This entry identifies which of 11 crystals that contain cobalt has a Debye temperature of 275.5 K, within 6.0 K. It calculates the Debye temperature for one candidate at a time with SevenNet-l3i5 in SevenNet. Earlier calculations give the volume per atom of each candidate, as the following table lists.

```
candidate	structure	volume per atom (Å³)
NbCo2Ru	P4/mmm	13.233
MnCo5Pt2	I4/mmm	12.383
Co4SiGe3	R3	12.078
Co2AgIr	Pmmm	13.739
CoHgAsBr	P3m1	23.706
CoNi4Ru3	P2/m	11.991
Al3Co2Ag2	Cm	15.111
TaCo2Ir	P4/mmm	13.254
Al2Co2Cu	I4/mmm	12.388
Al4CoIr2	R-3m	14.682
CoNiPtRu3	P4mm	13.370
```

In earlier results for crystals that contain cobalt, the Debye temperature is mostly lower when the volume per atom is larger. The candidates are chosen with this in mind.

The search starts with Al2Co2Cu, whose Debye temperature comes out at 414.6 K.

Since the value lies above the target, the search picks Al3Co2Ag2, whose volume per atom of 15.111 Å³ is larger. It gives 272.2 K.

This matches the target of 275.5 K, and the search ends after two runs.